## Zn2SeS (P3m1): locating the biaxial strain in the (11-20) plane that yields a chosen band gap

Using PBEsol in GPAW 26.7.0, runs on Zn2SeS (P3m1) are made at several values of biaxial strain in the (11-20) plane until the band gap comes to 1.285 eV, within 0.020 eV. Calculations could be carried out only at the following settings: 0, +1, +2 and +3 %.

At +3 %, the result was 1.008 eV. Because the first run was made at the extreme setting and its result was too low, the search can proceed in one direction only. The run at +1 % followed and gave 1.286 eV.

This result falls within the accepted tolerance around the target of 1.285 eV. No further setting was tested. Interpolating between the runs, exactly 1.285 eV would be reached at about +1.01 %.